### The mean nearest-neighbour distance of crystals of space group C222 and the search for a target value

The aim is to find, among 13 crystals of space group C222, a crystal whose mean nearest-neighbour distance is 2.7576 Å within 0.0300 Å. Each candidate is calculated in turn with PBE in VASP 6.6.1. Already available for each candidate is its mean atomic mass, as follows.

```
candidate    mean atomic mass (u)
HfTi2NbO8                    41.3
Mg6Te4SeS                    63.9
Al8NiRhIr2                   63.5
GaIn2Sb3                    110.8
TaNbCr2O8                    42.2
In3AsP2                      80.2
AlGa5P6                      46.8
Ga3In3As4P2                  76.3
TiSn3O8                      44.3
Al8Cu3Ir                     49.9
ZrHf2NbO8                    55.8
Ti8SeC2S                     43.2
Ti2NbVO8                     30.6
```

Earlier results for crystals of space group C222 link mean atomic mass and mean nearest-neighbour distance: where the mean atomic mass is higher, the mean nearest-neighbour distance is mostly larger. This rule guides the search.

1. The first calculation, for Al8Cu3Ir, gives 2.5485 Å.
2. The result is too low. Next is Mg6Te4SeS, whose mean atomic mass is higher at 63.9 u, and it gives 2.6679 Å.
3. By a straight line through the last two results, the target lies at a mean atomic mass of roughly 74.4 u. Next is Ga3In3As4P2 (76.3 u), with a result of 2.5085 Å.
4. Contrary to the rule of thumb, Ga3In3As4P2 lands further from the target. Mean atomic mass alone does not decide the outcome, and the search continues. Since the value is too low, In3AsP2 follows, with its higher mean atomic mass of 80.2 u. The result is 2.5997 Å.
5. Too low, so the search moves to a higher mean atomic mass. GaIn2Sb3, at 110.8 u, gives 2.7679 Å.

This crystal is the one that was looked for, so the search ends here.